For Ga6SbAs2P3 (Cm), we vary the biaxial strain in the (010) plane until the density matches 4.909 g/cm³ within 0.009 g/cm³. All runs use MACE-MPA-0+D3(BJ) in MACE. The available settings are limited to -1, 0, +1 and +2 %.

We start at 0 % and obtain 4.845 g/cm³.

So far the result is too low. From physics, stretching a crystal usually lowers its density. This points to −1 %, and the run gives 4.905 g/cm³. The search therefore ends after two runs, since the result falls within the tolerance.